For Al2Cu (I4/mcm), we look for the share of Cu replaced by Nb that brings the distance to the site's neighbours to 2.526 Å, to within 0.007 Å, using PET-MAD-S 1.6 calculations in UPET. Runs can be done only at 0, 6.25, 12.5 and 25 %, and at no other settings.

The search opens with a run at 12.5 %. The result is 2.658 Å. This is too high, and the right direction is not yet known. At 25 %, the second run gives 2.667 Å. That step went the wrong way. At 6.25 %, on the other side, the result is 2.639 Å. That moved in the right direction, though not far enough. Going on to 0 % gives 2.530 Å. That is within tolerance of the target, so the search stops here after four runs.